Using Quantum ESPRESSO with PBE+D3(BJ), we search for the biaxial strain in the (111) plane at which the strain normal to the plane of Li2O (antifluorite) equals 0.48 % within 0.10 %. Calculations are possible at -2, -1, +1 and +2 %, but not at any setting in between.

The first calculation is made at +1 % and gives -0.44 %. The current value is too low, and a crystal that is stretched in a plane usually gets thinner across it. This points towards -2 %, where the result is 0.97 %.

A linear estimate from the last two runs puts the target at about -1.0 %. The nearest setting we can use is -1 %, giving 0.43 %. The target of 0.48 % is met within the tolerance, and the search ends here.